Here's the question. At what thickness of a film with (110) faces does the mean nearest-neighbour distance of W (bcc) reach 2.658 Å, within 0.002 Å? We answer it with EAM calculations in LAMMPS 22 Jul 2025. We can't pick any setting we like. We can run at 4.5, 8.9, 13.4 and 17.9 Å, and only there.

First run: 13.4 Å. Result: 2.689 Å. That's too high. One run doesn't tell us which way to go. So we try 17.9 Å next. It gives 2.696 Å. Oops, further off than before. We go the other way, to 4.5 Å. It gives 2.658 Å. This one is within the tolerance. So we are finished. It took three runs.